## TiNb3Al2C2 (P-3m1): strain normal to the plane against biaxial strain in the (0001) plane

We look for the biaxial strain in the (0001) plane at which TiNb3Al2C2 (P-3m1) has a strain normal to the plane of −1.446 %. A deviation of up to 0.100 % is accepted. Each run is a PBE calculation with GPAW. Only the settings -2, -1, +1 and +2 % are available for runs.

At +1 %, the first calculation gives −0.729 %.
The search stands at a value that is too high. It is known that a crystal that is stretched in a plane usually gets thinner across it. Following that, the next setting is +2 %. It gives −1.475 %.
That is within the tolerance of the target. The search ends here.